# Finding the share of Mg replaced by Ca that gives Mg2Ge (antifluorite) a chosen Debye temperature

At which share of Mg replaced by Ca does the Debye temperature of Mg2Ge (antifluorite) reach 286 K, within 5 K? PET-OMAD-S calculations in UPET answer this. Runs are possible at 0, 12.5, 50, 75 and 100 %, and at no other setting.

The search begins at 100 %, which gives 270 K. The first run uses the extreme setting and gives a value that is too low. Only settings on one side remain, so the search moves to 75 %, which gives 283 K. That is close enough to the target 286 K, and the search ends. It takes two runs in total.